### Biaxial strain in the (001) plane as a means of fixing the density of TaNbP2 (Pc)

Aim: to find the biaxial strain in the (001) plane at which the density of TaNbP2 (Pc) reaches 8.983 g/cm³, within 0.020 g/cm³. Method: PBEsol calculations in GPAW. The protocol allows calculations at -1.5, -0.75, 0, +0.75 and +1.5 % and at no intermediate or further settings.

The first run is made at −1.5 % and gives 9.125 g/cm³.

The current result is too high. It is known that stretching a crystal usually lowers its density, so the search moves to 0 %, where the value is 8.980 g/cm³.

That lies within the tolerance, and no further runs are needed.

Exactly 8.983 g/cm³ would, by interpolation, correspond to about −0.031 %.